### Density of HfN (rock salt) as a function of biaxial strain in the (001) plane

This search uses PBE in CP2K to find out at which biaxial strain in the (001) plane the density of HfN (rock salt) comes to 13.676 g/cm³, within 0.020 g/cm³. The available settings are limited to 0, +0.75, +1.5 and +2.25 %.

We start at +2.25 %, which gives 13.341 g/cm³. The value so far is too low. Since stretching a crystal usually lowers its density, the next run uses +1.5 %, which gives 13.502 g/cm³. By a linear estimate from the last two points, the target sits at about +0.69 %. The run at +0.75 %, the closest available, gives 13.665 g/cm³. So the answer is +0.75 %, with a result of 13.665 g/cm³. It took three runs to get there.

For reference, the runs described so far are collected below in the order in which they were made.

```
strain (%),density (g/cm³)
2.25,13.341
1.5,13.502
0.75,13.665
```